### Locating the biaxial strain in the (0001) plane at which GeBi4Te7 (P-3m1) reached the desired in-plane stress

For GeBi4Te7 (P-3m1), the aim was to find the biaxial strain in the (0001) plane at which the in-plane stress came to -0.47 GPa, to within 0.07 GPa. This was done by calculations with rev-vdW-DF2, using Quantum ESPRESSO 7.5. No settings other than -1, -0.5, +0.5 and +1 % could be used for the runs.

The value obtained in the first run, at -0.5 %, was -0.31 GPa. The value obtained so far was too high. Since more stretching needs more tensile stress, the next run used -1 %, which gave -0.68 GPa. No setting met the tolerance. The target of -0.47 GPa fell between the results for the adjacent settings -1 % and -0.5 %, of which -0.5 % came closer with -0.31 GPa. Linear interpolation placed the target at about -0.72 %.